# Identifying which of the crystals that contain manganese meets a set Young's modulus

This search looked for a crystal among 14 crystals that contain manganese whose Young's modulus was 29.08 GPa to within 7.00 GPa. Each candidate was calculated separately with SevenNet-l3i5 in SevenNet 0.13.0.

For each candidate, volume per atom was available from earlier calculations and is shown here.

```
candidate,volume per atom (Å³)
Ti2MnIr (P4/mmm),14.461
MnFe2Co5Pd4 (Pmm2),12.869
Mn2InB2 (Cmmm),10.729
MgMnCo2Ag2 (P2_1/m),14.593
MnNi2 (I4/mmm),10.630
MnAlCoNi (P4mm),11.658
MnFeNi2 (P-6m2),10.762
Mn3Sb (Cu3Au type),13.854
Mn3FeCo4P4 (Pm),11.203
MnCu3N (P4/mmm),11.448
MnZnTe2 (P312),24.171
MnFeCo2Ni2Pd2 (Pmmm),12.411
Mn2Cu2BiAs (P4mm),16.762
CaMnTe2 (C2/m),28.979
```

Candidates were picked using a trend seen in earlier results for crystals that contain manganese, where those with a larger volume per atom mostly showed a lower Young's modulus.

Mn2InB2 was calculated first and gave 159.94 GPa. Being too high, the value called for a crystal with a larger volume per atom. MnZnTe2, at 24.171 Å³, was chosen and gave 26.55 GPa. The search ended with MnZnTe2, which gave 26.55 GPa and met the target of 29.08 GPa.